The aim was to find the biaxial strain in the (0001) plane at which the maximum zone-centre phonon frequency without LO shift of MgZnO2 (P3m1) reached 512.8 cm⁻¹, within 2.0 cm⁻¹. This was determined by calculations with PBEsol in VASP 6.6.1. At no setting other than -1.5, 0, +1.5 and +3 % was a run possible.

The search began at +1.5 %, where the calculation gave 521.9 cm⁻¹. Because the value was too high and the direction of change was not yet known, −1.5 % was tried next, with a result of 549.4 cm⁻¹. A straight line through the last two runs reached the target at about +2.5 %. The nearest available setting, +3 %, gave 511.8 cm⁻¹. With this value inside the tolerance, the search was complete after three runs.